Among 13 crystals of three elements, one with a minimum direct gap of 3.758 eV within 0.100 eV is sought. Each candidate is calculated separately using r2SCAN in VASP.

Values of the volume per atom from earlier calculations are available for the candidates and are summarised below.

<table>
<tr><th>candidate</th><th>volume per atom (Å³)</th></tr>
<tr><td>AlGa2As3 (I-4m2)</td><td>22.830</td></tr>
<tr><td>MgB2H8 (P4_2nm)</td><td>8.454</td></tr>
<tr><td>HfTiSe4 (P-4m2)</td><td>22.584</td></tr>
<tr><td>Cd4Te3Se (I-42m)</td><td>33.571</td></tr>
<tr><td>MgZn3Te4 (Amm2)</td><td>29.829</td></tr>
<tr><td>K2AgI3 (P-3m1)</td><td>38.233</td></tr>
<tr><td>Si3SnO8 (C2/m)</td><td>8.779</td></tr>
<tr><td>Si3CO8 (C2/m)</td><td>7.607</td></tr>
<tr><td>Mg3WO6 (R-3)</td><td>10.875</td></tr>
<tr><td>InAsO3 (R3m)</td><td>15.627</td></tr>
<tr><td>Li3SbS4 (I-43m)</td><td>19.985</td></tr>
<tr><td>ZnSnO3 (I4/mcm)</td><td>11.760</td></tr>
<tr><td>AlGa3P4 (Pmm2)</td><td>20.317</td></tr>
</table>

The choice was guided by earlier results for crystals of three elements, in which a larger volume per atom mostly comes with a smaller minimum direct gap.

ZnSnO3 is calculated first. Its minimum direct gap is 1.216 eV. The result is too low, so a crystal with a smaller volume per atom is chosen next: MgB2H8, with 8.454 Å³. It gives 5.824 eV. A straight line through the last two results puts the target at a volume per atom of about 9.936 Å³. Of the candidates left, Mg3WO6 comes nearest, with 10.875 Å³, and it gives 3.795 eV. The result matches the target of 3.758 eV, so this is the crystal sought. The search took three runs.